What biaxial strain in the (100) plane puts the minimum direct gap of BeO (P4_2/mnm) at 10.92 eV? Within 0.03 eV is good enough. We try settings one by one with DD-RSH-CAM in VASP. The geometries here were relaxed with HSE06 first. These calculations used them as they were. The choices are 0, +1, +2 and +3 %. Those are the only settings we can run.

Start with 0 %. It comes out at 11.45 eV.

Too high at the extreme setting. So we can drop that end and look only the other way. +1 % is next. The result is 11.29 eV.

A linear estimate from the last two runs says about +3.3 %. Closest available is +3 %. It gives 10.91 eV.

That is within the tolerance. We stop here.